The aim is to find, among 11 crystals that contain silicon, one with a minimum direct gap of 2.90 eV, within 0.10 eV. Candidates are calculated one after another with HSE06 in the unnamed code.

Earlier calculations give the mean nearest-neighbour distance for each candidate, as listed below.

| candidate | structure | mean nearest-neighbour distance (Å) |
|---|---|---|
| Lu3Si5N9O | Pbcm | 1.8036 |
| BeCdSi2As4 | I-4 | 2.3559 |
| Li2CdSiTe4 | I-42m | 2.6144 |
| Ag2SiTe3 | Cmc2_1 | 2.5929 |
| ZnCuAgSiTe4 | I-4 | 2.5951 |
| RuSi | P2_13 | 2.3620 |
| NaCdAgSiS4 | I-4 | 2.3160 |
| Cd2Si2AsP3 | C2 | 2.3446 |
| Lu2CdSiO6 | R-3 | 1.9241 |
| Li2ZnSiSe2S2 | C2 | 2.2707 |
| MgSiAs2 | I-42d | 2.4239 |

Earlier results for crystals that contain silicon show that those with a larger mean nearest-neighbour distance mostly have a smaller minimum direct gap. This guides the choice of the next candidate.

The first calculation, for RuSi, gives 0.88 eV.

The value lies below the target, so the next candidate needs a smaller mean nearest-neighbour distance. Lu2CdSiO6, with 1.9241 Å, gives 5.37 eV.

The value lies above the target, so the next candidate needs a larger mean nearest-neighbour distance. BeCdSi2As4, with 2.3559 Å, gives 1.84 eV.

A straight line through the last two results puts the target at a mean nearest-neighbour distance of about 2.2262 Å. Of the remaining candidates, Li2ZnSiSe2S2 comes nearest, with 2.2707 Å, and gives 3.48 eV.

Joining the last two results by a straight line suggests a mean nearest-neighbour distance of about 2.3008 Å. NaCdAgSiS4, at 2.3160 Å, is the nearest remaining candidate and gives 2.93 eV.

That settles it: this is the crystal that was looked for.